## Which biaxial strain in the (001) plane brings KLaRu2O6 (Amm2) to the target volume per atom?

Here we search for the biaxial strain in the (001) plane at which the volume per atom of KLaRu2O6 (Amm2) equals 12.012 Å³ to within 0.020 Å³, using PBEsol in VASP 6.6.1. The settings we can compute are limited to 0, +1.2, +2.4 and +3.6 %.

At +3.6 %, the first run gives 12.436 Å³. The value so far is too high. Since stretching a crystal usually gives it more volume, the next setting to try is +1.2 %, which gave 12.151 Å³. A straight line through the last two runs reaches the target at about 0.0 %. The nearest available setting is 0 %, which gives 12.013 Å³. With that, the result is within the tolerance and the search is done.

For reference, here are all the runs described above, in the order we made them.

| strain (%) | volume per atom (Å³) |
|---|---|
| 3.6 | 12.436 |
| 1.2 | 12.151 |
| 0 | 12.013 |